# Matching a required volume per atom within crystals of space group P4mm that contain ruthenium

Target: volume per atom of 12.28 Å³ (tolerance 0.10 Å³). Candidates: 16 crystals of space group P4mm that contain ruthenium. Method: r2SCAN, VASP 6.6.1, one candidate per run.

The following table lists the known mean atomic mass of each candidate.

| candidate | mean atomic mass (u) |
|---|---|
| Ta2CuRu | 132 |
| Nb3Ru3CN5 | 55 |
| Ru4BiP | 107 |
| Ru4GeB | 81 |
| TiAlNiRu | 59 |
| Ru4AsP | 85 |
| Ti2CuRu | 65 |
| TiTaAlRu | 89 |
| Ru4SbP | 93 |
| TaNb2Ru2W | 125 |
| TiPtRuW | 132 |
| NbAlCoRu | 70 |
| TiAlRhRu | 70 |
| CuRuMo2 | 89 |
| Al5Ni3CuRu | 48 |
| TaCo3Ru3Mo | 95 |

Trend used for selection, valid for crystals of space group P4mm that contain ruthenium: a higher mean atomic mass usually goes with a larger volume per atom, according to earlier results.

1. First calculated: TaNb2Ru2W, with a volume per atom of 16.16 Å³.
2. Since the value is above the target, TiAlNiRu is chosen for its lower mean atomic mass (59 u). Result: 13.32 Å³.
3. The value is too high. Al5Ni3CuRu, whose mean atomic mass is lower at 48 u, is calculated next and gives 12.32 Å³.

This crystal fits the search, which ends after three runs.